At what share of Ga replaced by In does Sc2GaN3 (P-3m1) get a density of 5.25 g/cm³, within 0.03 g/cm³? Calculations with PET-OMat-S+D3(BJ) in UPET answer that. The available runs are at 0, 33.3, 66.7 and 100 %, and computing at any other setting was not possible.

A first run at 66.7 % yields 5.63 g/cm³. To see which way to go from a value that is too high, a second run at 100 % is needed. It gives 5.83 g/cm³. A straight line through the last two runs reaches the target at about 3 %. The nearest available setting is 0 %, which gives 5.23 g/cm³. Close enough: the result is within tolerance, and three runs were needed in total.